### Finding the biaxial strain in the (0001) plane that gives Ti2CS (P6_3/mmc) a desired density

The question addressed here is at which biaxial strain in the (0001) plane the density of Ti2CS (P6_3/mmc) reaches 4.515 g/cm³, within 0.010 g/cm³, and it is answered by PET-OMat-S calculations in UPET 0.3.1. Calculations are available only at -2, -1, 0, +1 and +2 %, so the answer can be given only in terms of these settings.

A first calculation at +1 % gives a value of 4.576 g/cm³.

The value obtained so far is too high, and since stretching a crystal usually lowers its density, the next run was placed at +2 %, which gave 4.518 g/cm³. No further calculation is required, as this result already lies within the tolerance.